The maximum zone-centre phonon frequency without LO shift of 15 crystals of space group I-4m2 that contain nickel is calculated one candidate at a time, with MACE-MPA-0 in MACE, until one comes within 10 cm⁻¹ of 352 cm⁻¹.

The table below lists the bulk modulus of each candidate as obtained in earlier calculations.

```
candidate	bulk modulus (GPa)
HfCoNiSi2	173.06
ZrNiRuSi2	196.23
SrVNiAs2	59.76
ZrNiPtSi2	178.33
SrNiWAs2	73.82
SmGa2FeNi	73.60
SmFeNiSn2	77.17
Ni3Pd3Sb2	141.22
Li2NiAuO4	113.75
CaCoNiAs2	72.72
Fe2CoNi	169.49
SrTaNiAs2	71.34
NbAl2Ni	147.69
CaCoNiP2	98.78
CaLiNiP2	80.76
```

The choice was guided by a trend found in earlier results for crystals of space group I-4m2 that contain nickel: where the bulk modulus is higher, the maximum zone-centre phonon frequency without LO shift is mostly higher as well.

Starting with SrNiWAs2, the calculated value is 191 cm⁻¹. The value falls short of the target. The next candidate therefore has a higher bulk modulus: Ni3Pd3Sb2, at 141.22 GPa, which gives 199 cm⁻¹. Since the result is too low, ZrNiRuSi2 is chosen next for its higher bulk modulus of 196.23 GPa. Its calculated value is 450 cm⁻¹. From the last two results, a linear estimate gives a bulk modulus of roughly 174.75 GPa. The nearest remaining candidate, HfCoNiSi2, has 173.06 GPa and gives 478 cm⁻¹. The calculation for HfCoNiSi2 moved the result away from the target, in contradiction to the rule of thumb. The bulk modulus alone does not decide the outcome, and further candidates are calculated. Since the result is too high, NbAl2Ni is chosen next for its lower bulk modulus of 147.69 GPa. Its calculated value is 354 cm⁻¹. The search concludes with NbAl2Ni, whose value of 354 cm⁻¹ meets the target after five runs.